Which of 12 crystals that contain phosphorus has a minimum direct gap of 1.726 eV, within 0.040 eV? To answer this, the minimum direct gap is calculated for one candidate at a time with HSE06 in the unnamed plane-wave code. For the relaxation of the structures, which was done first, r2SCAN was used.

The table below gives the mean atomic mass of each candidate, which is available in advance.

| candidate | mean atomic mass (u) |
|---|---|
| AlIn4P5 (R3m) | 64.11 |
| Ga7As5P2 (R3m) | 66.04 |
| Be2SiSnP4 (I-4) | 36.09 |
| GaIn6P7 (R3m) | 69.68 |
| AlGa2InP4 (P3m1) | 50.64 |
| RuPSe (P2_1/c) | 70.34 |
| Ga4SbAs2P (R3m) | 72.68 |
| MgSiAsP (I2_12_12_1) | 39.57 |
| MgCdSi2P4 (I-4) | 39.60 |
| Ga5InP6 (P3m1) | 54.11 |
| GaIn5AsP5 (Pmm2) | 72.80 |
| InPSe2S2 (C2) | 61.31 |

Previous results show a trend within crystals that contain phosphorus: a higher mean atomic mass mostly goes with a smaller minimum direct gap. The search uses this to choose.

The first candidate is Ga4SbAs2P, with a calculated minimum direct gap of 0.448 eV.

Because the last result is too low, MgCdSi2P4 is chosen next for its lower mean atomic mass, 39.60 u. It yields 2.111 eV.

A linear estimate puts the target at a mean atomic mass of about 47.26 u. Of the remaining crystals, AlGa2InP4 is nearest, at 50.64 u, and it yields 1.861 eV.

According to a linear estimate from the last two results, the target corresponds to a mean atomic mass of about 56.60 u. The nearest remaining candidate is Ga5InP6, at 54.11 u, which yields 1.713 eV.

This crystal is therefore the one sought, and the search ends.